At which strain along [110] under uniaxial stress does BaHfZn2 (P4/mmm) have a uniaxial stress of -1.01 GPa, to within 0.20 GPa? Calculations with PBEsol in the unnamed code are used to answer this. Runs are possible only at the following settings: -2, -1, +1 and +2 %.

A first run at -2 % comes out at -1.75 GPa. Our value at this stage is too low, and more stretching needs more tensile stress. The next setting is therefore -1 %, with a result of -0.87 GPa. Being within the tolerance, this result concludes the search.